We seek the biaxial strain in the (001) plane that brings the band gap of TiSiO4 (P2) to 3.774 eV. The tolerance is 0.010 eV. Calculations use PBE in VASP 6.6.1. Calculations are available only at 0, +1.2, +2.4 and +3.6 %.

The search begins at 0 %, with a result of 3.850 eV. The search began at an end of the available settings. That result exceeds the target. The next candidate is +1.2 %, on the only side left. It yields 3.772 eV. This is within the tolerance of the target, so the search stops.